The aim is to find which of 13 crystals of space group R3m has a band gap of 1.451 eV, to within 0.070 eV. The band gap is calculated for one candidate at a time with RPBE in Quantum ESPRESSO. The geometries come from an earlier relaxation with PBEsol. The table below gives the known mean atomic mass of every candidate.

```
candidate	mean atomic mass (u)
Cs3LuBr3Cl3	92
AlIn4P5	64
Al2AsP	40
Si3Ge	39
ZnHg4Se5	126
Ga4SiPb	86
In2BrN	81
GaInBi2	151
Al2BiP	73
HfVWC2	87
In2AsP	84
MgZnO2	30
Al2Ga2InP5	46
```

The choice is guided by earlier results for crystals of space group R3m: in these, the band gap is mostly smaller where the mean atomic mass is higher.

The search starts with Ga4SiPb, which gives 0.000 eV. The result falls short of the target, so a crystal with a lower mean atomic mass is needed. Al2Ga2InP5, with 46 u, gives 1.361 eV. The last two results, joined by a straight line, reach the target at a mean atomic mass of approximately 43 u. The next candidate is therefore Al2AsP (40 u), giving 1.441 eV. This is the crystal that matches 1.451 eV, so the search finishes here.